## The shear strain between [100] and [001] at which HfCoNiSi2 (I-4m2) reaches a chosen mean nearest-neighbour distance

At which shear strain between [100] and [001] does the mean nearest-neighbour distance of HfCoNiSi2 (I-4m2) reach 2.3748 Å, within 0.0007 Å? Calculations with PET-OMat-S in UPET answer this. The available settings are 0, +0.75, +1.5 and +2.25 %, and no other values can be run.

The first run, at +2.25 %, gives 2.3665 Å.

Next comes +1.5 %, which gives 2.3708 Å. It is chosen because the first run, made at the extreme setting, gave a value that was too low, so only settings on the opposite side are left to try.

A straight line through the last two runs reaches the target at about +0.80 %. The nearest available setting is +0.75 %, which gives 2.3752 Å.

That result is close enough to 2.3748 Å, and the search stops after three runs.